In this part I wanted to find out at which share of Sc replaced by Al the volume per atom of ScN (rock salt) reaches 11.3 Å³, within 0.1 Å³. To answer this I ran calculations with PBE in Quantum ESPRESSO 7.5. The settings available to me were 0, 25, 50, 75 and 100 %, and no others.

At 25 %, where I began, the value came out as 10.9 Å³.

Since the result was too low and a single run did not show the direction, I ran a second calculation at 0 %, which gave 11.5 Å³. Neither 0 % nor 25 % gives a result within the tolerance of the target, although the target of 11.3 Å³ lies between their results and the two settings are neighbours. The best I could get was 11.5 Å³ with 0 %. A straight line between the two results reaches the target at roughly 8 %.